Searching crystals of space group R3 for a chosen density

We search among 14 crystals of space group R3 for one with a density of 8.50 g/cm³. A difference of 0.20 g/cm³ is allowed. Each candidate is calculated in turn with SevenNet-0 in SevenNet.

Each candidate's mean atomic mass is known in advance. It is listed below.

```
candidate   mean atomic mass (u)
MgZrCdGeO6                    40
Co3IrSi3Ge                    66
Si7Sn                         39
CoNi3Si4                      43
Ti2CdSnO6                     42
ScTiBi2O6                     61
ScTiAl2O6                     24
TiFe2BiO6                     46
Li2TaPO6                      32
BaCaScNbO6                    41
TiAl2BiO6                     41
MgTi2GeO6                     29
FeRuBi2O6                     67
YScIn2O6                      46
```

The mean atomic mass helps us here. In earlier results for crystals of space group R3, crystals with a higher mean atomic mass mostly also had a higher density.

The first candidate is BaCaScNbO6. Its density comes out as 4.96 g/cm³. This is too low. So we pick a crystal with a higher mean atomic mass: FeRuBi2O6, with 67 u. It gives 8.46 g/cm³. This is the crystal we want. It took two runs to find it.